We wish to determine the biaxial strain in the (0001) plane for which MgTi4O8 (R-3m) has a volume per atom of 11.739 Å³, allowing a tolerance of 0.020 Å³. Each trial is a calculation with MACE-MPA-0, carried out in MACE 0.3.16. Calculations are available only at the following settings: -1.6, -0.8, 0, +0.8 and +1.6 %.

The calculation at 0 %, our starting point, gives 11.606 Å³. Because stretching a crystal usually gives it more volume, a result that is too low tells us on which side of the current setting to look. The next run uses +1.6 % and yields 11.854 Å³. A linear estimate from the last two results places the target near +0.86 %. We therefore run at +0.8 %, the nearest setting available, and obtain 11.730 Å³. The result therefore meets the target within the tolerance. In total, three runs were needed.